The goal is the biaxial strain in the (001) plane that brings the volume per atom of W2MoSi3Ge3 (I4mm) to 14.32 Å³, within 0.05 Å³. We calculate with PET-MAD-S 1.6 in UPET. Runs exist only at the following settings: -2, -1, 0, +1 and +2 %.

At 0 %, the first calculation yields 14.17 Å³.

So far the result is too low. Because stretching a crystal usually gives it more volume, the next run uses +2 % and obtains 14.65 Å³.

A linear estimate from the last two runs puts the target near +0.6 %. We run at +1 %, the closest setting available, and obtain 14.40 Å³.

No setting meets the target. The results at 0 % and +1 %, two neighbouring settings, bracket 14.32 Å³, but neither lies within the tolerance. The closest is +1 %, with 14.40 Å³, and a straight line between the two results reaches the target at about +0.7 %.